# Search over strain along the line at right angles to a shortest lattice vector under uniaxial stress for the ionisation energy of CrSBr (single layer)

The aim was an ionisation energy of 6.96 eV for CrSBr (single layer), with a tolerance of 0.01 eV, reached by varying the strain along the line at right angles to a shortest lattice vector under uniaxial stress. All runs were done in Quantum ESPRESSO 7.5 at the HSE06 level. The calculations used structures previously relaxed with r2SCAN. Runs were available for -2.4, -1.2, 0, +1.2 and +2.4 %, and only for these.

A first run was made at 0 %. It gave 7.07 eV. A second run was made at -2.4 %, because the value was too high and one run did not show the direction. This run gave 6.96 eV. The search ended here, since the result was within the tolerance.